## A crystal with a chosen band gap among crystals that contain phosphorus

Aim: find which of 13 crystals that contain phosphorus has a band gap of 1.17 eV, within 0.07 eV. The band gap is calculated with PBEsol0 in PySCF, one candidate at a time. The crystal structures were relaxed beforehand with r2SCAN, a different method.

The table gives the known mean atomic mass of each candidate.

| candidate | structure | mean atomic mass (u) |
|---|---|---|
| InP | zinc blende | 72.90 |
| In4AsP3 | P-43m | 78.39 |
| Al3AsP2 | P3m1 | 36.30 |
| B4SbAsP2 | Pmm2 | 37.73 |
| AlIn2SbP2 | I-4m2 | 73.39 |
| In4As3P | P-43m | 89.38 |
| NbP | I4_1md | 61.94 |
| Al3InP3N | Pmm2 | 37.84 |
| AlIn3As2P2 | C2 | 72.90 |
| AlIn2SbP2 | Imm2 | 73.39 |
| Al3InSbP3 | Pmm2 | 51.31 |
| Al3InAsP3 | Pmm2 | 45.45 |
| In2AsP | P-4m2 | 83.88 |

For crystals that contain phosphorus, earlier results link mean atomic mass and band gap. A higher mean atomic mass mostly comes with a smaller band gap. The choice below follows this.

1. Run 1 is for In4As3P. It gives 0.95 eV.
2. The result is too low. Next is a crystal with a lower mean atomic mass: In2AsP, with 83.88 u. It gives 1.22 eV.

The result is within the tolerance. This crystal is the answer. The search took two runs.